Finding a target formation energy among crystals of four elements

Target: a formation energy of -0.516 eV/atom, within 0.100 eV/atom. Candidates: 9 crystals of four elements. Method: MACE-MPA-0+D3(BJ) in MACE 0.3.16, one calculation at a time. Below is the mean nearest-neighbour distance for each candidate, taken from earlier calculations.

```
candidate	mean nearest-neighbour distance (Å)
Bi4Te3Se2S (Pm)	2.9279
Sc2TaNbO8 (P2)	1.9585
HfSnSe2S2 (Pm)	2.5871
ZnSnAsP (Cc)	2.4298
In4TeSeS2 (P3m1)	2.6437
Zr2GeSnO8 (I-42m)	1.9649
LaAlSi2O7 (C2)	1.7159
NaTiCuN2 (P-4m2)	2.1132
GaIn3Bi2As2 (P-4m2)	2.6953
```

The choice rests on earlier results for crystals of four elements. In these, the mean nearest-neighbour distance and the formation energy mostly rise together.

1. For HfSnSe2S2, the first candidate, the calculation gives -0.968 eV/atom.
2. The value falls short. The choice moves to a larger mean nearest-neighbour distance: GaIn3Bi2As2, at 2.6953 Å. It gives -0.034 eV/atom.
3. From the last two results, a straight line gives a mean nearest-neighbour distance of about 2.6395 Å. The candidate In4TeSeS2, at 2.6437 Å, is nearest. It gives -0.471 eV/atom.

That is close enough to -0.516 eV/atom. This crystal is the answer.